## Which biaxial strain in the (010) plane gives PtMo (Pmma) the wanted Fermi velocity

We look for the biaxial strain in the (010) plane that brings the Fermi velocity of PtMo (Pmma) to 3.81 ×10⁵ m/s (tolerance 0.01 ×10⁵ m/s), calculating with r2SCAN in the unnamed plane-wave code. Only the settings -2.4, -1.6, -0.8 and 0 % are available for runs.

At -0.8 %, the calculation gives 3.90 ×10⁵ m/s. The result lies above the target. To find the direction, a second run at 0 % follows, giving 4.00 ×10⁵ m/s.

From a linear estimate the target lies at about -1.52 %. Running at the nearest setting, -1.6 %, yields 3.81 ×10⁵ m/s. With this result inside the tolerance, the search is complete.